### Finding the biaxial strain in the (001) plane that gives ZrHfTa2Se8 (P2/m) a chosen mean nearest-neighbour distance

The task here is to find the biaxial strain in the (001) plane that brings the mean nearest-neighbour distance of ZrHfTa2Se8 (P2/m) to 2.618 Å, with a tolerance of 0.002 Å. The answer comes from calculations with r2SCAN+D3(BJ) using VASP. Calculations are available only at the following settings: 0, +1.5, +3 and +4.5 %.

A first run at 0 % yields 2.612 Å. The value so far is too low. Since stretching a crystal usually moves its atoms apart, the next setting should lie on the side this indicates, so we try +3 %. It gives 2.631 Å. A linear estimate from the last two runs puts the target at about +0.9 %. The nearest setting we can use is +1.5 %, and it gives 2.621 Å. The search ends without a matching setting. Between 0 % and +1.5 %, which lie next to each other, the result passes through 2.618 Å, but neither of them comes within the tolerance. Of the two, +1.5 % is closer, with 2.621 Å. Interpolating linearly, the target would be reached at about +1.0 %.